## Searching crystals of three elements for a chosen band gap

Let's find which of 13 crystals of three elements reaches a band gap of 2.6 eV, within 0.2 eV. The band gap of each candidate comes from PBEsol in VASP, one at a time. We start with the mean atomic mass, which is known for all of them.

| candidate | structure | mean atomic mass (u) |
|---|---|---|
| ScAl2N3 | Cm | 23 |
| KMgF3 | R-3m | 24 |
| ScAl15N16 | P3m1 | 21 |
| H21ClO10 | P1 | 7 |
| Sr2Sb3P | Imm2 | 95 |
| ZrPbI6 | Fm-3m | 132 |
| CaZrAs2 | R-3m | 70 |
| Al3GaSb4 | P-43m | 80 |
| Al3InN4 | P1 | 31 |
| Al2GaN3 | Immm | 28 |
| RbSnH3 | cubic perovskite | 41 |
| Ga3InN | Pm-3m | 68 |
| Zr2TeS | R-3m | 86 |

For crystals of three elements, the mean atomic mass and the band gap have mostly moved in opposite directions in earlier results: a higher mean atomic mass, a smaller band gap. That tells us where to look next. The first candidate is RbSnH3, which gives 0.0 eV. The value is below the target, so we move to H21ClO10, with its lower mean atomic mass of 7 u. It gives 4.1 eV. A straight line through the last two results puts the target at a mean atomic mass of about 19 u. Of the crystals left, ScAl15N16 comes nearest with 21 u, and it gives 4.0 eV. The value is above the target, so we move to Al3InN4, with its higher mean atomic mass of 31 u. It gives 2.3 eV. A linear estimate from the last two results points to a mean atomic mass of roughly 29 u. So we take Al2GaN3, whose mean atomic mass is 28 u, and get 2.6 eV. Since the result is within the tolerance of the target value, this is the crystal we wanted.